To find a crystal with a band gap of 2.74 eV, within 0.20 eV, among 10 crystals that contain carbon, we calculate the band gap of the candidates one by one, with PBE0 in VASP. The crystal structures were relaxed beforehand with LDA. The table below lists the known mean atomic mass of each candidate.

| candidate | structure | mean atomic mass (u) |
|---|---|---|
| Si14SnC | P-42m | 32.7 |
| BaCO3 | R32 | 39.5 |
| BaCO3 | P6_3/mmc | 39.5 |
| Al2CS | R3m | 24.5 |
| Si11C | R3 | 26.7 |
| BaCO3 | C2/m | 39.5 |
| CO2 | rutile | 14.7 |
| TiSi7C8 | P3m1 | 21.3 |
| TiGeC2 | P6_3mc | 36.1 |
| BaCO3 | Pnma | 39.5 |

Earlier results for crystals that contain carbon show that those with a higher mean atomic mass mostly have a larger band gap, and this guides the choice.

Our first choice is BaCO3 (R32). The result is 6.90 eV. That is too high, so we turn to a crystal with a lower mean atomic mass: Al2CS, whose mean atomic mass is 24.5 u. It gives 2.35 eV. From a linear estimate based on the last two results, the target lies at a mean atomic mass of about 25.8 u. The nearest remaining candidate, Si11C with 26.7 u, gives 1.56 eV. Contrary to the rule of thumb, Si11C took us further from the target. The mean atomic mass alone does not decide the outcome, and we carry on. Since the value is too low, we pick a candidate with a higher mean atomic mass. That is Si14SnC, at 32.7 u, which yields 1.37 eV. Si14SnC did not behave as the rule of thumb predicts, since its result moved away from the target. So the mean atomic mass is not everything, and we continue. We are below the target, so we move to a higher mean atomic mass and take TiGeC2 (36.1 u). The result is 2.70 eV. So this is the crystal in question, and no further candidates need to be checked.